For SiC (zinc blende), the share of Si replaced by Ge was sought at which the Young's modulus equalled 439 GPa to within 4 GPa. The Young's modulus was calculated with PBEsol using VASP 6.6.1. The calculations were restricted to 0, 25, 50, 75 and 100 %, and no other settings were available.

A first calculation was carried out at 25 % and gave 414 GPa.

The result fell short of the target. With only one run, the direction of change was not yet known, so a further run was made at 50 %, which gave 394 GPa.

The last step had gone in the wrong direction, so the next run was made on the other side, at 0 %. It gave 438 GPa.

This value satisfied the tolerance set for the target, and the search finished after three runs in total.

The table below lists each of these runs in the order in which it was performed.

\begin{tabular}{lr}
\hline
share replaced (\%) & Young's modulus (GPa) \\
\hline
25 & 414 \\
50 & 394 \\
0 & 438 \\
\hline
\end{tabular}